### The pressure at which InSb (zinc blende) reaches a given transverse speed of sound

For InSb (zinc blende), the question is which pressure brings the transverse speed of sound to 1.871 km/s, within 0.008 km/s. Runs with PBEsol in VASP 6.6.1 settle it. For this question the available settings are 0, 2, 4, 6 and 8 GPa, and the answer must be drawn from among them.

A first calculation at 4 GPa yields 1.842 km/s. That lies below the target, but from one point we cannot yet tell the direction. A second run at 8 GPa gives 1.742 km/s. A straight line through the last two points meets the target at about 2.8 GPa. The nearest available setting, 2 GPa, yields 1.875 km/s. This lies within the tolerance of the target, so the search ends after three runs.